Searching among crystals of space group P4/mmm for a given volume per atom

Among 9 crystals of space group P4/mmm, one with a volume per atom of 9.285 Å³, within 0.600 Å³, is sought. Candidates are calculated one at a time with r2SCAN in GPAW.

The table lists the known mean atomic mass of every candidate.

```
candidate  mean atomic mass (u)
SrZrAl2O6                    33
LiZnH2                       19
ZrMoC2                       53
Ga2TeS                       75
Nb2Ru9Mo                     99
Fe3Co2Ni                     57
GaInSb2                     107
PbP                         119
CrWO6                        41
```

Among crystals of space group P4/mmm, a higher mean atomic mass mostly goes with a larger volume per atom, according to earlier results. The search uses this.

Calculated first, Nb2Ru9Mo gives 14.389 Å³.

This is above the target. A candidate with a lower mean atomic mass should help, and Ga2TeS has one, at 75 u. Its result is 21.606 Å³.

Moving to Ga2TeS took the result away from the target, so the mean atomic mass is only a rough guide. The search goes on. We are above the target. So we look for a lower mean atomic mass. LiZnH2, at 19 u, gives 9.116 Å³.

Being close enough to 9.285 Å³, this crystal ends the search.